Screening of crystals of space group P2/m by formation energy

Among 9 crystals of space group P2/m, a crystal with a formation energy of −0.98 eV/atom is sought, within a tolerance of 0.03 eV/atom. Each candidate is calculated in turn, with PBE+D3(BJ) in VASP.

The mean atomic mass is already known for every candidate and is listed below.

```
candidate   mean atomic mass (u)
Zr2TiSnS8                  50.46
Zr2HfTiTe8                119.13
SnSeS                      76.58
HfVS4                      59.61
WSnS4                      71.80
VAlS4                      34.36
GaCuH4O4                   20.13
PtSnSe2S2                  89.31
NbMoS4                     52.85
```

Earlier results for crystals of space group P2/m show that those with a higher mean atomic mass mostly have a higher formation energy. This trend guides the choice of candidates here.

Starting with Zr2HfTiTe8, the result was −0.81 eV/atom.

The value lies above the target. The next calculation was for PtSnSe2S2, which has a lower mean atomic mass (89.31 u), and the result was −0.45 eV/atom.

For PtSnSe2S2, the result moved in the wrong direction. This shows that the mean atomic mass is not all that matters. The search continues with the remaining candidates. As the value is too high, the search moved to a lower mean atomic mass, choosing VAlS4 (34.36 u). The calculation gave −0.87 eV/atom.

The result exceeds the target. The next candidate is therefore GaCuH4O4, whose mean atomic mass is lower at 20.13 u. Its result was −0.99 eV/atom.

The result matches the target of −0.98 eV/atom, so this is the crystal that was looked for. The search took four runs.